SiGe (wurtzite): the strain along [1-100] under uniaxial stress at which a target volume per atom is reached

This page records a search for the strain along [1-100] under uniaxial stress that gives SiGe (wurtzite) a volume per atom of 21.38 Å³, within 0.02 Å³. All runs were made with PBEsol in GPAW 26.7.0. Runs can be performed at the following settings only: -2.25, -1.5, -0.75 and 0 %.

The search is started at 0 %, where 21.42 Å³ results. Because stretching a crystal usually gives it more volume, a value that is too high indicates on which side the next setting should lie. The setting −0.75 % was taken and yielded 21.32 Å³. No available setting gives a result within the tolerance. The target of 21.38 Å³ lies between the results for the neighbouring settings −0.75 % and 0 %, but neither result is close enough. The closest is 0 %, with 21.42 Å³. A straight line between the two results reaches 21.38 Å³ at about −0.30 %.